Li2S3N2O3 (C2): determination of the strain along [100] under uniaxial stress that yields a specified band gap

Calculations with r2SCAN0+D4 in the unnamed plane-wave code were used to establish at which strain along [100] under uniaxial stress the band gap of Li2S3N2O3 (C2) comes to 2.143 eV, with a tolerance of 0.010 eV. All structures were relaxed beforehand with LDA, and these geometries were kept for the present calculations. Of all conceivable settings, runs are possible only at -1, 0, +1 and +2 %.

At 0 %, the first calculation yielded 2.065 eV. The value falls short of the target, and with a single point the direction of change is unknown. A second calculation at -1 % gave 1.982 eV. A linear estimate from the last two results places the target near +0.9 %. The closest available setting is +1 %, which gave 2.147 eV. The target of 2.143 eV is thereby met within the tolerance, and the search was stopped.